The task: find the biaxial strain in the (100) plane at which SnO2 (rutile) has a band gap of 2.94 eV, within 0.02 eV. We calculate with mBJ in VASP. Before these calculations, we relax the crystal structures with HSE06. The answer has to come from a fixed set of settings, because runs are possible only at 0, +1, +2 and +3 %.

A first calculation at 0 % gives 3.06 eV. Our first choice is the setting at one end of the range, and the result is too high. Only one side is left to search. We continue with +2 %, which gives 2.82 eV. A linear estimate from the last two runs points to about +1.0 %. We run at +1 %, the closest setting we have, and get 2.94 eV. The result matches 2.94 eV within the tolerance, which ends the search.

For reference, the table sets out all the runs so far, from first to last.

| strain (%) | band gap (eV) |
|---|---|
| 0 | 3.06 |
| 2 | 2.82 |
| 1 | 2.94 |